We search 14 chlorine-doped crystals for one with a substitution energy of 3.495 eV (to within 0.200 eV), calculating candidates one by one with MACE-MPA-0 in MACE.

For each candidate, the distance to the site's neighbours is already known from earlier calculations:

| candidate | crystal structure | defect | mean distance to neighbours (Å) |
|---|---|---|---|
| Ga4SnSb2Te | I-42m | Cl-doped, cell of 32 atoms | 2.81 |
| Sr3AlO | Pm-3m | Cl-doped, cell of 40 atoms | 2.83 |
| TiO2 | P4_2/mnm | Cl-doped, cell of 24 atoms | 2.40 |
| AlN | wurtzite | Cl-doped, cell of 72 atoms | 2.31 |
| MgZn5O6 | P3m1 | Cl-doped, cell of 48 atoms | 2.35 |
| HgSe | zinc blende | Cl-doped, cell of 32 atoms | 2.97 |
| Y2SiGeO7 | Cm | Cl-doped, cell of 33 atoms | 2.21 |
| Cu2GeS3 | Imm2 | Cl-doped, cell of 30 atoms | 2.54 |
| Ti5Se4 | I4/m | Cl-doped, cell of 27 atoms | 2.59 |
| BaCu2Se2 | I4/mmm | Cl-doped, cell of 25 atoms | 3.22 |
| Sr2TaGaO6 | I4/m | Cl-doped, cell of 40 atoms | 2.37 |
| RuO2 | P4_2/mnm | Cl-doped, cell of 24 atoms | 2.26 |
| BaSrTi2O6 | R3m | Cl-doped, cell of 30 atoms | 2.46 |
| YB2 | P6/mmm | Cl-doped, −1% biaxial strain in the (0001) plane, cell of 24 atoms | 2.32 |

In earlier results for chlorine-doped crystals, candidates with a larger distance to the site's neighbours were mostly those with a lower substitution energy. This informs which one we try next.

Starting with Cl-doped RuO2, we obtain a substitution energy of 1.797 eV.

The result is below the target. Next is Cl-doped Y2SiGeO7, with a smaller distance to the site's neighbours of 2.21 Å, giving 3.411 eV.

The search ends here, since this crystal is the one that matches 3.495 eV.